A crystal with a c-axis product of resistivity and mean free path of 17.7 ×10⁻¹⁶ Ω m² within 0.6 ×10⁻¹⁶ Ω m² is sought among 15 crystals that contain magnesium. The calculations, performed one candidate at a time, employ PBEsol in VASP.

For each candidate, the volume per atom has been determined in earlier calculations. These values are collected below.

| candidate | volume per atom (Å³) |
|---|---|
| SrMg2InGe (I4mm) | 24.997 |
| Y3Mg2Sn (P-3m1) | 25.752 |
| MgCd5 (P-62m) | 20.650 |
| MgPb (NiAs type) | 27.462 |
| Mg5Zn (P-62m) | 20.564 |
| Y3Mg2Zn (P-3m1) | 24.763 |
| BaMgGa3 (I-4m2) | 22.999 |
| SrMg2AlIn (I4mm) | 26.207 |
| Mg5Cd (P-62m) | 21.603 |
| MgAlSi (P4/nmm) | 17.834 |
| Mg2Ni3B (R-3m) | 11.436 |
| Y3Mg2In (P-3m1) | 25.980 |
| Mg2Ni3N (R-3m) | 11.395 |
| SrMg2Si2 (P-3m1) | 25.387 |
| MgTiPt2 (P4/mmm) | 15.214 |

Within crystals that contain magnesium, a larger volume per atom has mostly been found together with a larger c-axis product of resistivity and mean free path in previous results, and this observation informs which candidate is examined next.

For the first candidate, SrMg2InGe, the calculation yields 42.8 ×10⁻¹⁶ Ω m². This result is too high, so a crystal with a smaller volume per atom is chosen next: Mg2Ni3N, with a volume per atom of 11.395 Å³. It gives 8.7 ×10⁻¹⁶ Ω m². A straight line through the last two results places the target at a volume per atom of about 14.985 Å³. Among the remaining candidates, MgTiPt2 (15.214 Å³) comes closest and gives 10.3 ×10⁻¹⁶ Ω m². With the result too low, Mg5Zn is selected for its larger volume per atom (20.564 Å³). Its calculated value is 9.6 ×10⁻¹⁶ Ω m². For Mg5Zn, the value departed from the target against expectation, so the volume per atom alone does not determine the outcome. The search proceeds nonetheless. With the result too low, Y3Mg2Zn is selected for its larger volume per atom (24.763 Å³). Its calculated value is 17.9 ×10⁻¹⁶ Ω m². With this result, the desired crystal has been found after five runs in total.